This search targets a volume per atom of 24.98 Å³, within 0.09 Å³, for BaCaSeO (P4/mmm). The variable is the pressure, and PBE calculations in SIESTA 5.4.2 supply each value. Only the settings 0, 1.5, 3 and 4.5 GPa enter the calculations, so the answer must come from among them.

The first run, at 0 GPa, gives 25.73 Å³. The current result is too high, and pressure lowers the volume per atom. The next run therefore uses 3 GPa and yields 24.42 Å³. A straight line through the last two runs reaches the target at about 1.7 GPa. The nearest available setting is 1.5 GPa, and it gives 25.02 Å³. With this result inside the tolerance, the search concludes.

All of these runs appear in the following table, in the order in which they were carried out.

```
pressure (GPa)  volume per atom (Å³)
0                              25.73
3                              24.42
1.5                            25.02
```